VAl3 (I4/mmm): finding the right biaxial strain in the (001) plane for a target Fermi velocity

Here's the question. At what biaxial strain in the (001) plane does the Fermi velocity of VAl3 (I4/mmm) reach 2.011 ×10⁵ m/s, within 0.008 ×10⁵ m/s? We answer it with r2SCAN calculations in VASP 6.6.1. Runs are possible at 0, +1.2, +2.4 and +3.6 %. That's the full list.

At 0 %, the result is 2.033 ×10⁵ m/s. That's our starting point.

The first run used the extreme setting. Its value came out too high. That leaves one direction. We try +2.4 % and get 1.959 ×10⁵ m/s.

A linear estimate from the last two runs says about +0.7 %. Closest available is +1.2 %. It gives 1.993 ×10⁵ m/s.

So the search ends without a match. The target is 2.011 ×10⁵ m/s. It sits between 0 % and +1.2 %. There is no setting between those two. The best we have is +1.2 %, which gives 1.993 ×10⁵ m/s. A linear estimate puts the target at about +0.7 %.